**Exercise: adjusting the pressure to set the volume per atom of Ta (bcc)**

We look for the pressure that brings the volume per atom of Ta (bcc) to 17.164 Å³, with a tolerance of 0.070 Å³, using r2SCAN+rVV10 calculations in VASP. The set of available settings is limited to 0, 5, 10 and 20 GPa.

The first calculation is made at 0 GPa and gives 18.000 Å³. The value so far is too high. Since pressure lowers the volume per atom, the next setting should be 5 GPa, which gives 17.580 Å³.

From a straight line through the two most recent points, the target lies near 10.0 GPa. At 10 GPa, the nearest available setting, the result is 17.202 Å³. That is within the tolerance, so the search finishes after three runs.